**Finding the biaxial strain in the plane normal to [001] that gives CaS (rock salt) a chosen volume per atom**

At which biaxial strain in the plane normal to [001] does the volume per atom of CaS (rock salt) reach 22.15 Å³, within 0.07 Å³? Calculations with PBEsol in the unnamed plane-wave code answer this. Runs can be made at -1.5, -0.5, 0, +1, +2 and +2.5 % only.

At +2.5 %, the first result is 23.29 Å³. The result so far was too high. Since stretching a crystal usually gives it more volume, the next run used +2 %. It gave 23.10 Å³.

The last two runs define a straight line. It meets the target at about −0.50 %. The next run is at −0.5 %, the nearest setting. The result is 22.16 Å³. The value is within the tolerance of the target, so the search stopped.